The question was which of 13 crystals that contain magnesium had an elastic constant C11 of 75 GPa, within 6 GPa. We calculated the elastic constant C11 one candidate at a time, with MACE-MPA-0 in MACE 0.3.16.

The table shows the mean nearest-neighbour distance of the candidates, as found in earlier calculations.

| candidate | structure | mean nearest-neighbour distance (Å) |
|---|---|---|
| Mg4Te2SeS | R3m | 2.6232 |
| Mg3Cd2Se2S3 | R3m | 2.5336 |
| MgTe | wurtzite | 2.8174 |
| Sr2Li2Mg2O5 | P-3m1 | 2.2376 |
| Li6MgCl8 | Fm-3m | 2.5553 |
| Li2MgC2O6 | R-3 | 1.4960 |
| MgNi2O4 | spinel | 1.9814 |
| MgS | wurtzite | 2.4657 |
| Li2Mg2Pb2O5 | P-3m1 | 2.2364 |
| MgZr2N3Cl | P4/mmm | 2.2231 |
| MgGeN2 | P-6m2 | 2.0676 |
| Na2MgSi2O6 | R-3 | 1.7871 |
| BaMgSe2 | R-3m | 2.9696 |

The choice followed earlier results for crystals that contain magnesium. In these, the elastic constant C11 was mostly lower where the mean nearest-neighbour distance was larger.

First came Li6MgCl8. Its elastic constant C11 was 50 GPa.

The value fell short, so we moved to a smaller mean nearest-neighbour distance. Mg3Cd2Se2S3, at 2.5336 Å, gave 73 GPa.

That was within the tolerance, so this crystal was the one sought. No more crystals were tried.